## Search among crystals of two elements for a given product of resistivity and mean free path

Sought among 9 crystals of two elements: a product of resistivity and mean free path of 4.4 ×10⁻¹⁶ Ω m², within 0.3 ×10⁻¹⁶ Ω m². Candidates are calculated one at a time with LDA in VASP. Prior structure relaxation: PBEsol.

Known Fermi velocities of the candidates, taken from earlier calculations, are listed below.

| candidate | mean Fermi velocity (×10⁵ m/s) |
|---|---|
| MoP (WC type) | 6.3 |
| RuMo (WC type) | 5.2 |
| TaB2 (P6/mmm) | 9.1 |
| CuAu (P4/mmm) | 10.9 |
| CuIr (P4/mmm) | 3.5 |
| TiRu (CsCl type) | 7.3 |
| Cu2Ru (Immm) | 3.7 |
| CuRu (WC type) | 3.7 |
| CuMo (P4/mmm) | 5.8 |

Among crystals of two elements, those with a higher Fermi velocity have mostly had a larger product of resistivity and mean free path in earlier results, which guides the search.

Candidate 1 is RuMo, with a product of resistivity and mean free path of 5.8 ×10⁻¹⁶ Ω m². Above the target, so a lower Fermi velocity is tried next. Cu2Ru, at 3.7 ×10⁵ m/s, gives 5.8 ×10⁻¹⁶ Ω m². The result is too high, which points to a lower Fermi velocity. The next candidate is therefore CuIr, with a Fermi velocity of 3.5 ×10⁵ m/s, and it gives 4.4 ×10⁻¹⁶ Ω m². This crystal is the one looked for, and the search ends here.